### Finding the share of N replaced by P at which AlN (wurtzite) reaches a target Young's modulus

Target: a Young's modulus of 297 GPa for AlN (wurtzite), with a tolerance of 9 GPa. We vary the share of N replaced by P and calculate each case with PET-OMAD-S in UPET. Only 0, 16.7, 66.7, 83.3 and 100 % are possible settings for a run here.

The first run, at 16.7 %, gives 235 GPa.

The value falls short, but one run gives no direction. At 66.7 % we get 137 GPa.

The result moved away from the target, so the next run is at 0 %, the other way: 292 GPa.

That is inside the tolerance. No further runs are needed.